We look for a band gap of 1.034 eV, within 0.100 eV, among 12 crystals that contain magnesium. Each candidate is calculated in turn with PBE in SIESTA 5.4.2.

The table below collects the formation energy for every candidate, as found in earlier calculations.

| candidate | formation energy (eV/atom) |
|---|---|
| MgZnGa4O8 (F-43m) | −1.97 |
| MgGeN2 (R3m) | −0.50 |
| Mg2InTl (F-43m) | 0.03 |
| MgSi2GeP4 (I-4) | −0.16 |
| Mg3Te2Se (P6_3mc) | −0.99 |
| Mg5HgTe6 (P3m1) | −0.76 |
| MgZn3Sn2O8 (Pm) | −1.66 |
| MgZn2Cu (Heusler) | −0.05 |
| Mg4As2O9 (P-3c1) | −1.94 |
| Mg3CdHg2Te6 (Pm) | −0.57 |
| Li4Mg8GaAg3 (Pm-3m) | −0.23 |
| MgMnF4 (Cmmm) | −3.16 |

In previous results for crystals that contain magnesium, the band gap is mostly smaller when the formation energy is higher. That trend guides which candidate to try. The search begins with MgZn2Cu, whose band gap is 0.000 eV. Since the value lies below the target, we take Mg3Te2Se, whose formation energy is lower at −0.99 eV/atom. Its result is 2.002 eV. The linear estimate from the last two results is a formation energy of about −0.54 eV/atom. The closest remaining candidate is Mg3CdHg2Te6 (−0.57 eV/atom). It gives 0.813 eV. A straight line through the last two results puts the target at a formation energy of about −0.65 eV/atom. Of the crystals left, Mg5HgTe6 comes nearest, at −0.76 eV/atom, and gives 1.097 eV. So this crystal meets the target 1.034 eV, and no further candidates need to be checked.